The task is to find the pressure at which the lattice parameter c of Pd2Si (P6_3/mmc) reaches 5.39 Å, within 0.01 Å. We answer this with PET-OMAD-S calculations in UPET 0.3.1. The workflow can run calculations only at 0, 5, 10, 15 and 20 GPa.

A first run at 0 GPa yields 5.62 Å. The current value is too high. Since pressure usually shortens the lattice parameters, the next setting has to lie on the side that corrects this, which is 5 GPa. It gives 5.52 Å. From a straight line through the last two points, the target should lie near 11.5 GPa. The nearest setting we can use is 10 GPa, and it gives 5.44 Å. Drawing a straight line through the last two results, we expect the target near 13.1 GPa. We run the closest available setting, 15 GPa, and get 5.38 Å. With that, the target is reached within the tolerance and the workflow stops.